Goal: a volume per atom of 28.759 Å³ (tolerance 0.040 Å³) for GaInSbAs (Pmm2), by adjusting the biaxial strain in the (001) plane. Method: PBEsol in GPAW. I can only run calculations at the following settings: -1.5, -0.75, 0, +0.75 and +1.5 %.

Starting point: -1.5 %, result 27.937 Å³. The last value was too low. Because stretching a crystal usually gives it more volume, I chose 0 % for the next run, and it gave 28.361 Å³. The linear estimate from the two latest runs is +1.41 %. Taking the nearest setting, +1.5 %, I obtained 28.742 Å³. The result lies within the tolerance of the target, so no further runs are needed.

The following table gives each run I performed, in the order in which it was done.

```
strain (%)	volume per atom (Å³)
-1.5	27.937
0	28.361
1.5	28.742
```